This section identifies which of 9 crystals that contain oxygen has an effective electron mass of 0.194 mₑ, within 0.030 mₑ. We calculated candidates one by one with RPBE in ABINIT. The crystal structures had been relaxed beforehand with PBEsol.

The table below lists the band gap of each candidate from earlier calculations.

| candidate | structure | band gap (eV) |
|---|---|---|
| YScSi2O7 | C2 | 4.91 |
| ScZnInO4 | R3m | 2.13 |
| Ba2SrZr3O9 | Cmmm | 3.35 |
| BaSr2O3 | P-3m1 | 2.86 |
| Si3SnO8 | C2 | 3.70 |
| ZnAlInO4 | R3m | 2.13 |
| LiTaO3 | R3c | 3.91 |
| ZnO | rock salt | 1.21 |
| Zr2HfO6 | Immm | 3.52 |

We guided the choice by a trend seen in earlier results for crystals that contain oxygen. Those with a larger band gap mostly show a larger effective electron mass. We began with Si3SnO8, which gives 0.809 mₑ. To lower the result, we chose BaSr2O3, whose band gap is smaller (2.86 eV). This gives 0.539 mₑ. The result exceeds the target. ScZnInO4, with its smaller band gap of 2.13 eV, gives 0.287 mₑ. The value is too high. The next candidate, ZnO, has a smaller band gap of 1.21 eV and gives 0.202 mₑ. The result lies within the tolerance. This crystal is the one sought for a target of 0.194 mₑ, found after four runs.